**Volume per atom of crystals that contain bismuth: search for a target value**

Which of 10 crystals that contain bismuth has a volume per atom of 26.6 Å³ within 1.0 Å³? Candidates are calculated one after the other with r2SCAN in GPAW 26.7.0. Candidates and their known mean atomic masses:

| candidate | structure | mean atomic mass (u) |
|---|---|---|
| CuBiS2 | I-42d | 84.16 |
| NaTi2BiO6 | P4mm | 42.37 |
| In2Ni6BiSb | Pmm2 | 91.25 |
| Cs3Bi | Fm-3m | 151.93 |
| BaBi | P-6m2 | 173.16 |
| LiCdBi | half-Heusler | 109.44 |
| K2AgBiCl6 | Fm-3m | 60.77 |
| NaHf2BiO6 | Fm-3m | 68.49 |
| BaBi3 | Cu3Au type | 191.07 |
| Li6BiSb | R-3m | 46.55 |

The selection uses a trend from earlier results for crystals that contain bismuth: where the mean atomic mass is higher, the volume per atom is mostly larger.

1. The first candidate is Li6BiSb. Its volume per atom comes out as 18.3 Å³.
2. Too low. Moving to a higher mean atomic mass, the next run is CuBiS2 (mean atomic mass 84.16 u), with a result of 24.3 Å³.
3. A straight line through the last two results puts the target at a mean atomic mass of about 98.58 u. Of the remaining candidates, In2Ni6BiSb comes nearest (91.25 u), and it gives 15.8 Å³.
4. With In2Ni6BiSb the deviation increased, against the expected trend. The mean atomic mass alone does not account for the result, so further runs follow. Since the value is below the target, Cs3Bi is chosen next for its higher mean atomic mass of 151.93 u. It yields 51.5 Å³.
5. From a straight line through the two most recent results, the target lies at a mean atomic mass of about 109.61 u. The next run is therefore LiCdBi (mean atomic mass 109.44 u), giving 26.8 Å³.

This meets the target of 26.6 Å³, so the search ends with this crystal after five runs.